Among 12 crystals with the antifluorite structure, one with a minimum optical phonon frequency of 67.52 cm⁻¹, within 10.00 cm⁻¹, is wanted. Calculations with PET-MAD-S 1.6 in UPET treat one candidate at a time. Previous calculations supply the volume per atom for all candidates. They are listed below.

```
candidate,volume per atom (Å³)
Ag2Pb,24.923
Zn2Sn,21.291
Rb2Te,51.551
Mg2Sn,25.639
Ga2Pt,17.539
Zn2Ge,17.767
Li2S,15.346
In2Ge,26.512
Al2Pd,17.261
Zn2Si,16.875
Al2Cu,15.940
Li2O,7.966
```

Among crystals with the antifluorite structure, a larger volume per atom has in earlier results mostly gone together with a lower minimum optical phonon frequency. The search draws on this tendency.

1. Starting with Al2Cu, we obtain 254.55 cm⁻¹.
2. The result exceeds the target. We therefore turn to Mg2Sn, whose volume per atom of 25.639 Å³ is larger. Its value is 187.51 cm⁻¹.
3. This is too high, so a crystal with a larger volume per atom comes next. It is In2Ge, with a volume per atom of 26.512 Å³, and it gives 98.40 cm⁻¹.
4. The next candidate, Rb2Te, has a larger volume per atom of 51.551 Å³, since the last result was too high. It gives 72.78 cm⁻¹.

The result falls within the tolerance around the target. This crystal is therefore the one looked for, found after four runs.